At which pressure does the volume per atom of NbMo (Cmmm) reach 15.61 Å³, within 0.05 Å³? Calculations with LDA in Quantum ESPRESSO 7.5 answer this question. Only the following settings are available for the runs: 0, 4, 8 and 16 GPa.

At 0 GPa, the first run gives 15.95 Å³. So far the value is too high. Since pressure lowers the volume per atom, the next setting lies on the side that corrects this, and 4 GPa gives 15.70 Å³.

At 16 GPa, beyond the last setting in the same direction, the result is 15.04 Å³. Since the results at 4 GPa and 16 GPa bracket the target, 8 GPa is tried next and gives 15.46 Å³. Neither 4 GPa nor 8 GPa comes within the tolerance, although their results enclose 15.61 Å³ and no setting lies between them. Of the two, 4 GPa is closer, with 15.70 Å³. Interpolating linearly gives about 5.5 GPa as the point where 15.61 Å³ would be reached.